## LiCl (rock salt): locating the pressure that yields a chosen minimum direct gap

Using G0W0@PBE in ABINIT, runs on LiCl (rock salt) are made at several values of pressure until the minimum direct gap comes to 9.176 eV, within 0.040 eV. The crystal structures were relaxed beforehand with PBEsol. No settings other than 0, 2, 4 and 6 GPa could be computed in this series.

The first run, at 4 GPa, gave 9.733 eV.

The value exceeds the target, and one run alone does not indicate the direction. A second run at 0 GPa gave 9.160 eV.

This result falls within the accepted tolerance around the target of 9.176 eV. No further setting was tested.